**Search among crystals of space group Imm2 that contain antimony for a specified transverse speed of sound**

For 13 crystals of space group Imm2 that contain antimony, the transverse speed of sound is computed one by one with PET-OMat-S using UPET 0.3.1, until a value of 2.168 km/s within 0.040 km/s is found. The following table gives the mean atomic mass, already known, for every candidate.

```
candidate	mean atomic mass (u)
In2BSb3	100.95
In3SbP2	88.03
Ga2InSbN2	67.34
In3SbAs2	102.68
Ga3SbAsP	72.80
GaIn2Sb2P	95.64
Ga2InSb3	103.26
TaNbSb2	129.34
B3SbAsP	43.35
Ga2InSb2As	95.45
In3SbAsP	95.35
GaIn2SbN2	74.86
Al3SbAsP	51.43
```

Earlier results for crystals of space group Imm2 that contain antimony show that a higher mean atomic mass mostly goes with a lower transverse speed of sound. This is used to guide the choice of candidates.

The search is begun with Ga2InSb3, for which 2.097 km/s is obtained.

The value falls short of the target. Next, In3SbAs2 is chosen for its lower mean atomic mass (102.68 u), and 2.032 km/s is obtained.

Contrary to the rule of thumb, the result for In3SbAs2 moved away from the target. The mean atomic mass is therefore not a sufficient guide, and the search is continued. As the value lies below the target, GaIn2Sb2P is selected, having a lower mean atomic mass of 95.64 u. It gives 2.161 km/s.

The target, 2.168 km/s, is met by this crystal, which is therefore the one sought.